## Which pressure gives the target volume per atom in WMo (Cmme)

Which pressure gives WMo (Cmme) a volume per atom of 15.623 Å³, within 0.030 Å³? This is found by calculation, with EAM in LAMMPS. Runs are possible only at 0, 3, 6 and 12 GPa.

The search begins at 0 GPa, which gives 15.780 Å³. So far the result is too high. It is known that pressure lowers the volume per atom. The search therefore moves to 3 GPa, which gives 15.622 Å³. That is within the tolerance, so the search ends here.